The question is which of 8 films with (101) faces reaches a minimum direct gap of 1.12 eV within 0.10 eV. Each candidate gets its own PBEsol calculation in the unnamed code.

Below is the mean nearest-neighbour distance of each candidate, taken from earlier calculations.

```
candidate      crystal structure                     film  mean nearest-neighbour distance (Å)
HfGeO4(101)               I4_1/a                   13.2 Å                                 1.83
BaAlGeF(101)              P4/nmm                    3.9 Å                                 2.51
NaMgAs(101)               P4/nmm                   11.2 Å                                 2.75
GeO2(101)                      –    7 Å, O at the surface                                 1.79
LaZnPO(101)               P4/nmm                    7.3 Å                                 2.32
Zr5Se2O8(101)                  –  15 Å, Se at the surface                                 2.18
Ba3Lu2O6(101)             I4/mmm                    8.4 Å                                 2.23
BeO(101)                P4_2/mnm                    7.0 Å                                 1.55
```

The choice is guided by earlier results for films with (101) faces, where a larger mean nearest-neighbour distance has mostly come with a smaller minimum direct gap.

1. The first run, on Ba3Lu2O6(101), gives 2.73 eV.
2. Too high, so I move to a larger mean nearest-neighbour distance and pick BaAlGeF(101) (2.51 Å). The result is 0.67 eV.
3. Going by a straight line through the last two results, the target lies near a mean nearest-neighbour distance of 2.45 Å. The closest remaining candidate is LaZnPO(101), at 2.32 Å, which gives 1.08 eV.

This crystal meets the target within the tolerance, and I stopped after three runs.